This search goes through 14 crystals that contain lead to find one with a density of states near the Fermi level of 0.57 states/eV per atom, within 0.02 states/eV per atom. The density of states near the Fermi level is calculated for one candidate at a time, using PBE in CP2K 2026.2. The crystal structures had been relaxed with rev-vdW-DF2 before these calculations.

Here are the candidates with their known mean atomic mass:

```
candidate,structure,mean atomic mass (u)
ZnSiPb2O5,P3m1,65.32
CdSnPbTe4,R3m,135.53
ZnWPb2O5,P3m1,82.62
TiNbPb2O6,Pmm2,65.12
Si2SnPbC2,P3m1,67.68
SiPbSe3,R3m,94.44
Si3Ge2PbC2,P3m1,57.59
Cr2GePbO6,P4mm,47.98
GePbSe3,R3m,103.35
Ge2SnPbTe5,P3m1,123.24
SnPbSe3,R3m,112.56
WPbTe2S2,P3m1,118.39
GePb2C3,P3m1,87.18
TiPbTeO2,Pmm2,82.93
```

The choice is guided by a trend seen in earlier results for crystals that contain lead: the ones with a higher mean atomic mass mostly have a higher density of states near the Fermi level.

Starting with SnPbSe3, we get 0.28 states/eV per atom. The result is below the target, so we move to a higher mean atomic mass and try CdSnPbTe4, at 135.53 u. It gives 0.57 states/eV per atom. This is close enough to the target of 0.57 states/eV per atom, so the search ends with this crystal after two runs.